**Identification of a crystal with a specified maximum zone-centre phonon frequency without LO shift among crystals of space group Pmm2 that contain sulfur**

Among 10 crystals of space group Pmm2 that contain sulfur, the one with a maximum zone-centre phonon frequency without LO shift of 303 cm⁻¹, within 10 cm⁻¹, is sought. The maximum zone-centre phonon frequency without LO shift is calculated with PBEsol in Quantum ESPRESSO 7.5 for one candidate at a time.

The following table gives the known mean atomic mass of every candidate.

\begin{tabular}{lr}
\hline
candidate & mean atomic mass (u) \\
\hline
Zn4TeSe2S & 72.4 \\
YCuSO & 50.1 \\
HgPbSeS & 129.7 \\
CdHgSeS & 106.0 \\
Pb2SeS & 131.4 \\
Zn4TeSeS2 & 66.5 \\
BeCdSeS & 58.1 \\
ZnHgSeS & 94.3 \\
ZnCdSeS & 72.2 \\
BaTiSO2 & 49.9 \\
\hline
\end{tabular}

The choice of candidates is guided by earlier results for crystals of space group Pmm2 that contain sulfur, in which a higher mean atomic mass mostly goes with a lower maximum zone-centre phonon frequency without LO shift.

1. For CdHgSeS, the first candidate, the calculated maximum zone-centre phonon frequency without LO shift is 252 cm⁻¹.
2. A lower mean atomic mass is sought in the next candidate because the last result lies below the target. This leads to ZnHgSeS, with 94.3 u, which gives 270 cm⁻¹.
3. From the last two results, a linear estimate points to a mean atomic mass of roughly 72.8 u. Among those left, Zn4TeSe2S is closest with 72.4 u. It returns 303 cm⁻¹.

With this result inside the tolerance, the crystal is identified as the one sought, after three runs.